Using VASP with PBE, we locate the thickness of a film with (11-20) faces at which Al2CS (R3m) reaches a band gap of 0.92 eV to within 0.03 eV. The available settings are limited to 3.5, 6.9, 10.4 and 13.8 Å.

We start at 13.8 Å and obtain 0.87 eV.

The result at the extreme setting lies below the target, which leaves settings on a single side. Of these, 6.9 Å is the next to run, and it returns 1.12 eV.

We narrow the range between 6.9 Å and 13.8 Å with a run at 10.4 Å, which yields 0.94 eV.

At 10.4 Å, the value of 0.94 eV lies within the tolerance, so the search stops here after three runs.